The task is to find, among 8 crystals that contain mercury, one with an elastic constant C13 of 46.5 GPa within 0.8 GPa. The elastic constant C13 is calculated with PBEsol in VASP, candidate by candidate.

The volume per atom of each candidate is known from earlier calculations:

| candidate | structure | volume per atom (Å³) |
|---|---|---|
| Cd2HgS3 | P3m1 | 25.0 |
| Cd2HgTe3 | I-4m2 | 34.4 |
| Zn2Hg2TeS3 | P3m1 | 24.2 |
| HgAl2Se4 | I-4 | 25.4 |
| HgP2 | P4_32_12 | 22.6 |
| HgZnTe2 | P6_3mc | 31.2 |
| MgHg4S5 | I-4m2 | 24.9 |
| MgHg2Te2S | P3m1 | 30.8 |

Earlier results for crystals that contain mercury show that those with a larger volume per atom mostly have a lower elastic constant C13. This guides the choice. Starting with HgAl2Se4, we obtain an elastic constant C13 of 30.7 GPa. This is too low, so next is a crystal with a smaller volume per atom: Zn2Hg2TeS3, with 24.2 Å³. It gives 42.3 GPa. Since the value is too low, we pick HgP2, whose volume per atom is smaller at 22.6 Å³. The result is 50.3 GPa. With all three runs done, the search has not reached its target of 46.5 GPa. The volume per atom sought should fall between 22.6 Å³ and 24.2 Å³, as the results and the search rule indicate, but the untried candidates all lie outside that range. The closest value, 50.3 GPa, belongs to HgP2.